At what biaxial strain in the (001) plane does the volume per atom of Ge4SN4O (Cm) come to 14.1 Å³, within 0.1 Å³? Calculations with MACE-MPA-0 in MACE answer this. The available settings are limited to -3, -2, -1 and 0 %.

The first run, at 0 %, gives 14.8 Å³. Our current value is too high, and stretching a crystal usually gives it more volume. The search therefore moves to -2 %, which gives 14.3 Å³. The last two runs, joined by a straight line, put the target at roughly -2.8 %. At -3 %, the closest setting to that, the result is 14.1 Å³. The result is close enough to the target, so we are done after three runs.

For reference, here are all of these runs again, in the order they were carried out.

\begin{tabular}{lr}
\hline
strain (\%) & volume per atom (Å³) \\
\hline
0 & 14.8 \\
-2 & 14.3 \\
-3 & 14.1 \\
\hline
\end{tabular}